For Sn2Pb3Te3Se2 (I4mm), the strain along [110] under uniaxial stress is varied until the transverse strain comes to 0.200 % within 0.040 %. Runs use VASP 6.6.1 with PBE. Calculations can be run at -3, -1.5, +1.5 and +3 % and at no other settings.

A first run at -3 % yields 0.431 %.

So far the value is too high. Given that a crystal that is stretched in one direction usually shrinks across it, +1.5 % is run next and produces -0.150 %.

Drawing a straight line through the last two runs puts the target at about -1.2 %. The run at -1.5 %, nearest to it, gives 0.184 %.

That is close enough to 0.200 %, and no further runs are made.